We screen 10 films that contain titanium for a density of states near the Fermi level of 1.00 states/eV per atom, allowing 0.02 states/eV per atom, with sequential PBEsol calculations in VASP 6.6.1. Earlier calculations give the following values of mean nearest-neighbour distance for the candidates.

```
candidate      crystal structure    film  mean nearest-neighbour distance (Å)
TiIrSi2(001)              P2_1/m   6.0 Å                                 2.39
ZrTiN2(010)                 C2/m   6.2 Å                                 2.05
TiSe(001)                   Pnma   6.2 Å                                 2.52
TiVCN(11-20)                 R3m   7.4 Å                                 1.96
Ti2Al2CN(010)               Imm2   6.2 Å                                 2.02
TiSi(010)                   Cmmm  16.5 Å                                 2.62
TiWO4(010)                  Cmmm  13.7 Å                                 1.95
Ti2S2O(11-20)              P-6m2  10.0 Å                                 2.16
TiNbGe2(010)                Cmmm   9.4 Å                                 2.60
TiPt(001)                   Pmma  19.3 Å                                 2.70
```

In earlier results for films that contain titanium, crystals with a larger mean nearest-neighbour distance mostly show a higher density of states near the Fermi level. The search relies on this trend.

We start with Ti2S2O(11-20) and obtain a density of states near the Fermi level of 0.32 states/eV per atom. The result lies below the target, which points to TiPt(001) with its larger mean nearest-neighbour distance of 2.70 Å. It yields 1.00 states/eV per atom. This crystal is therefore the one we look for, and the search ends.